Goal: find, among 14 crystals of space group Pm-3m, a crystal with a longitudinal speed of sound of 3.842 km/s, within 0.200 km/s. We run PET-OMAD-S in UPET on one candidate at a time. From earlier calculations we already know the mean nearest-neighbour distance for every candidate. The table lists them.

```
candidate,mean nearest-neighbour distance (Å)
La4P3S,2.9771
YTi3N4,2.1937
Y4AsP3,2.8211
Mg3PbS4,2.7126
HfTi3CN3,2.1570
Ca4SeO3,2.5753
BaPb3F8,2.5725
Y3TiN4,2.3556
Na4H3Cl,2.5897
Mg8SiSn3,2.8241
Sb,3.0611
KAg3Cl4,2.8104
K3LiI4,3.4075
HfTi3N4,2.1474
```

So to pick the next candidate, we lean on what earlier results show for crystals of space group Pm-3m: those with a larger mean nearest-neighbour distance mostly have a lower longitudinal speed of sound.

The first candidate is Ca4SeO3, which gives 6.732 km/s. The value being too high, the search turns to Sb, which has a larger mean nearest-neighbour distance (3.0611 Å). Its calculated value is 3.820 km/s. This crystal fits, and the search ends after two runs.